The task was to find, among 11 crystals of space group C2, one whose longitudinal speed of sound was 4.5 km/s within 0.1 km/s. Candidates were calculated one at a time with r2SCAN in the unnamed plane-wave code. The volume per atom of each candidate was known from earlier calculations:

| candidate | volume per atom (Å³) |
|---|---|
| Ge3SnSe8 | 29.34 |
| Ge2CO6 | 11.09 |
| In2Cu2SeS3 | 22.00 |
| Mg2ZnCd2HgTe6 | 33.59 |
| LuYTa2O8 | 12.04 |
| In2Cu2Se3S | 23.68 |
| Al2GaInB2Sb6 | 26.21 |
| ScInSi2O7 | 11.76 |
| Hf6Ta2Si2GeC | 17.05 |
| In2Cu2Te3S | 27.80 |
| Ga6Sb2AsP3 | 23.31 |

We relied on a trend seen earlier for crystals of space group C2, where those with a larger volume per atom mostly had a lower longitudinal speed of sound. The first candidate was Ga6Sb2AsP3, with a longitudinal speed of sound of 5.2 km/s. This was too high, so the next candidate had a larger volume per atom: Al2GaInB2Sb6, at 26.21 Å³. It gave 4.6 km/s. This was the crystal being looked for, and the search ended there.